# Choosing the strain along [0001] under uniaxial stress that gives LaYAl2O6 (R32) a wanted transverse strain

The question here is at which strain along [0001] under uniaxial stress the transverse strain of LaYAl2O6 (R32) reaches 0.192 %, within 0.030 %, and we answer it with PET-MAD-S 1.6 calculations in UPET. We're limited here, because the only settings available for a run are -2, -1, +1 and +2 %.

We start at -2 %, which gives 0.366 %. The value so far is too high, and since a crystal that is stretched in one direction usually shrinks across it, the next setting to try is -1 %, which gives 0.176 %. That is close enough, and with two runs made the search is finished. For exactly 0.192 %, interpolation between the runs gives about -1.08 %.